The question here concerns Ge (diamond): what biaxial strain in the (111) plane brings its volume per atom to 22.80 Å³, give or take 0.05 Å³? Calculations with Tersoff, carried out in LAMMPS, provide the answer. For this question we are restricted to runs at -0.75, 0, +0.75 and +1.5 %.

The search opens with a run at +0.75 %, and the result is 22.90 Å³. The result up to this point is too high. It is known that stretching a crystal usually gives it more volume, so the setting has to be shifted accordingly, and with 0 % the calculation gives 22.63 Å³. Between the neighbouring settings 0 % and +0.75 % the result passes the target of 22.80 Å³, but neither of them lands within the tolerance. The search therefore stops here, with +0.75 % as the closest setting at 22.90 Å³. Drawing a straight line between the two results, one would expect to hit the target at about +0.47 %.